Calculations with PBEsol in GPAW are made for one candidate at a time to find which of 12 crystals that contain molybdenum has a density of 5.79 g/cm³ to within 0.20 g/cm³.

The mean atomic mass is already known for all candidates and is listed as follows.

```
candidate,mean atomic mass (u)
TaMo2Si5Ge (Cm),65.1
NbMo2 (P-3m1),94.9
ZrNbMo2N4 (Cmmm),54.0
Co3Mo (P-6m2),68.2
ZrMoCN (P-3m1),53.3
BaSr2TiMoO8 (R3m),45.0
WMoB8 (C2/m),36.6
Nb3Al2Mo3 (R32),77.6
Nb2Mo2As3C (P3m1),76.8
TaMo2SiC4 (P3m1),56.1
RbMo3Te3 (P6_3/m),108.0
TaMoSi2Ge2 (Cm),79.7
```

Guiding rule, from earlier results for crystals that contain molybdenum: the mean atomic mass and the density mostly rise together, so a higher mean atomic mass points to a higher density.

1. The search begins with NbMo2, for which the result is 9.90 g/cm³.
2. The value exceeds the target. Next is BaSr2TiMoO8, which has a lower mean atomic mass (45.0 u). Result: 4.83 g/cm³.
3. A straight line through the last two results puts the target at a mean atomic mass of about 54.4 u. Of the remaining candidates, ZrNbMo2N4 (54.0 u) is nearest. It gives 8.59 g/cm³.
4. The last two results, joined by a straight line, point to a mean atomic mass of roughly 47.3 u. Next: ZrMoCN (53.3 u), result 7.84 g/cm³.

Result of four runs: the target of 5.79 g/cm³ was not reached. According to the data collected and the rule used to choose candidates, the wanted crystal should have its mean atomic mass between 45.0 u and 53.3 u. No untried candidate lies in that interval. The nearest value was 4.83 g/cm³, for BaSr2TiMoO8.